Calculations with MACE-MPA-0 in MACE were used to find, among 11 crystals of space group C2/m, one whose volume per atom is 13.8 Å³, within 0.4 Å³. One candidate was calculated at a time. Known values of the mean atomic mass for all candidates are listed below.

```
candidate	mean atomic mass (u)
Mg3Zn2Se5	60
Ta2NbAl9	58
Li3V2SbO6	28
Zr2NbAl9	43
Ga2Se3	75
ZrGe3O8	36
Zr3Ti2N5	44
TiTaAl2	71
MgZn2Cd2Se5	77
TaAsO	91
Co3PdGe4	72
```

In the search, use was made of earlier results for crystals of space group C2/m, which show that a larger volume per atom is mostly found together with a higher mean atomic mass. A value of 10.6 Å³ was obtained for ZrGe3O8, the first candidate. Too low a result was obtained, and the next candidate, Zr3Ti2N5, was picked for its higher mean atomic mass of 44 u. Its result is 11.3 Å³. From a straight line through the last two results, a mean atomic mass of about 73 u would be needed. Co3PdGe4, with 72 u, is the closest of those left and gave 13.9 Å³. With this value the target of 13.8 Å³ is reached within the tolerance, and this crystal was taken as the answer after three runs.